### HgCdTe2 (P3m1): biaxial strain in the (0001) plane required for a given strain normal to the plane

Calculations with PBEsol in GPAW are used to find the biaxial strain in the (0001) plane at which the strain normal to the plane of HgCdTe2 (P3m1) equals -1.3 % to within 0.1 %. Runs can only be made at the following settings: -2, -1, +1 and +2 %.

The first run, at +2 %, gives -1.5 %. Status: the value is too low. It is known that a crystal that is stretched in a plane usually gets thinner across it. Setting +1 % lies on the side this indicates, and its result is -0.8 %. Outcome: no setting found. The results for the neighbouring settings +1 % and +2 % enclose the target, -1.3 %, but each lies outside the tolerance. Of the two, +2 % comes closest with -1.5 %, and interpolating linearly gives the target at roughly +1.7 %.